### Search over share of Mg replaced by Zn for a target lattice thermal conductivity at 300 K in MgO (rock salt)

The aim here is to find the share of Mg replaced by Zn at which MgO (rock salt) has a lattice thermal conductivity at 300 K of 55 W/(m K), within 2 W/(m K). The lattice thermal conductivity at 300 K was calculated with PBEsol in Quantum ESPRESSO 7.5. Runs could be performed only at 0, 25, 50, 75 and 100 %.

A first run at 100 % gives 9 W/(m K). Because the first run was made at an extreme setting and its value came out too low, the search can move in one direction only. With 50 %, the result is 17 W/(m K). The last step helped but was not large enough. A run further on, at 25 %, gives 21 W/(m K). This moved toward the target but fell short of it. Going further, to 0 %, gives 55 W/(m K). This is within the tolerance of the target, and the search ends here.